### Setting biaxial strain in the (110) plane to reach a chosen density in Zr2SiGeO8 (I-4)

For Zr2SiGeO8 (I-4), the question is which biaxial strain in the (110) plane yields a density of 5.56 g/cm³, within 0.01 g/cm³. The answer is sought through PET-OMat-S calculations performed with UPET. The admissible settings are limited to -1.5, 0, +1.5 and +3 %.

Starting at 0 %, the value obtained is 5.46 g/cm³. At this stage the result is too low. It is known that stretching a crystal usually lowers its density. The search therefore moves to -1.5 %, where the value is 5.56 g/cm³. This lies within the tolerance, and the search ends here.